Finding the biaxial strain in the (010) plane that gives Si3GeSn4 (Pmm2) a specified density

At which biaxial strain in the (010) plane does the density of Si3GeSn4 (Pmm2) come to 4.85 g/cm³, within 0.01 g/cm³? Calculations with PBEsol, carried out in GPAW, are used to answer this. Runs are possible at -2.4, -1.2, 0, +1.2 and +2.4 %, and at no intermediate or other setting.

The search begins at -1.2 %, where the result is 4.89 g/cm³. With the value too high, the choice of the next setting follows from physics: stretching a crystal usually lowers its density. The run at 0 % gives 4.82 g/cm³. The search ends without a setting that reaches 4.85 g/cm³ within the tolerance. Between the neighbouring settings -1.2 % and 0 % the target is crossed, but neither result is close enough. Of the two, 0 % comes closest with 4.82 g/cm³. Interpolating linearly gives about -0.5 %.